How to screen crystals of three elements for a target band gap

This search goes through 14 crystals of three elements to find one with a band gap of 3.458 eV, within 0.100 eV. The band gap is calculated with HSE06@PBE in GPAW, one candidate at a time. As a preparation step, all crystal structures were relaxed with r2SCAN.

Before starting, here is the mean atomic mass of each candidate, which is already known.

```
candidate,structure,mean atomic mass (u)
Al4SbAs3,Amm2,57
Sr3AlAs3,Cmce,74
YInF6,P4/mmm,40
CaCd2As2,P-3m1,83
Hf3Si3N8,Imm2,52
Si5GeC6,P3m1,24
CaMg2Sb2,P-3m1,66
HfP2S6,Fdd2,48
Zn2SeS,Pm,60
CsTlF3,Fm-3m,79
K2PtCl4,P4/mmm,59
SnClF,P4/nmm,58
CaLiBr3,cubic perovskite,57
K3AuO,Pm-3m,66
```

Among crystals of three elements, those with a higher mean atomic mass have mostly shown a smaller band gap in earlier results. That rule guides the choice here.

We begin with CaMg2Sb2. Its calculated band gap is 1.458 eV.

This is too low, so a crystal with a lower mean atomic mass is taken next: HfP2S6, with 48 u. It gives 3.448 eV.

This is the crystal we were looking for, so the search is finished.